Matching a target maximum zone-centre phonon frequency without LO shift within crystals that contain titanium

The question is which of 11 crystals that contain titanium reaches a maximum zone-centre phonon frequency without LO shift of 634.0 cm⁻¹, within 20.0 cm⁻¹. Each candidate is calculated in turn, with SevenNet-l3i5 in SevenNet.

The table gives the known mean atomic mass of each candidate.

```
candidate            mean atomic mass (u)
Sc2TiAlO6 (P4/mmm)                  26.08
Sr3Ti2SnO9 (P4/mmm)                 41.42
Ca2TiMnO6 (Fm-3m)                   27.90
Ti6VSiC4 (P-6m2)                    34.52
Hf3TiO8 (I-42m)                     59.28
Hf2TiO6 (Immm)                      55.65
TiWO5 (I4mm)                        44.53
Sr2ZrTiO6 (Amm2)                    41.03
Ti3Al2Mo3C4 (P3m1)                  44.45
TiAu (CsCl type)                   122.42
Ti3Al (P6_3/mmc)                    42.65
```

For crystals that contain titanium, earlier results link mean atomic mass and maximum zone-centre phonon frequency without LO shift. A higher mean atomic mass mostly comes with a lower maximum zone-centre phonon frequency without LO shift. The choice below follows this.

First candidate: Ti6VSiC4. Its maximum zone-centre phonon frequency without LO shift comes out at 674.6 cm⁻¹. Above the target. Next candidate: Sr2ZrTiO6, with a higher mean atomic mass of 41.03 u. Result: 734.7 cm⁻¹. The result of Sr2ZrTiO6 contradicts the rule of thumb. It lies further from the target. The mean atomic mass is not the only factor. The search goes on. Since the result is too high, we go to a higher mean atomic mass: Hf2TiO6, at 55.65 u, gives 645.3 cm⁻¹. This crystal meets the target. The search is complete.